### Search for the pressure that sets the band gap of Ca3WO6 (R-3)

For Ca3WO6 (R-3), the pressure is sought at which the band gap equals 5.80 eV to within 0.01 eV. Each run uses GLLB-SC in GPAW 26.7.0. The geometries were taken from an earlier relaxation with PBEsol. The available settings are limited to 0, 4, 8 and 16 GPa.

The first run, at 8 GPa, gives 5.85 eV. This lies above the target, and the direction is not yet known. The second run, at 4 GPa, gives 5.80 eV. This meets the target of 5.80 eV within the tolerance, and no further runs are needed.